Choosing among crystals of space group C222 by band gap

Which of 11 crystals of space group C222 has a band gap of 3.351 eV, to within 0.200 eV? The band gap is calculated for one candidate at a time, with HSE03 in VASP 6.6.1. Each crystal structure was first relaxed with PBEsol, and the calculations were then performed on the relaxed structures.

The following table gives the known mean atomic mass for each candidate.

```
candidate	mean atomic mass (u)
Si2SnO6	30.10
HfTi3O8	37.51
ZrGe2O6	36.94
Zn3CdP8	46.36
ZnCd3P8	54.20
ZrSi2O6	27.04
Si2GeO6	24.98
ZrSi4GeO12	26.01
ZrHfTi2O8	41.12
ZrHfGe2O8	45.25
Cr2WSi6	50.70
```

In earlier results for crystals of space group C222, crystals with a higher mean atomic mass have usually had a smaller band gap. The search makes use of this trend.

For Si2GeO6, the first candidate, the calculated band gap is 6.257 eV.

This is too high, so the next candidate should have a higher mean atomic mass: ZrHfTi2O8, with 41.12 u. It gives 3.454 eV.

The target of 3.351 eV is met within the tolerance, so this is the crystal we wanted.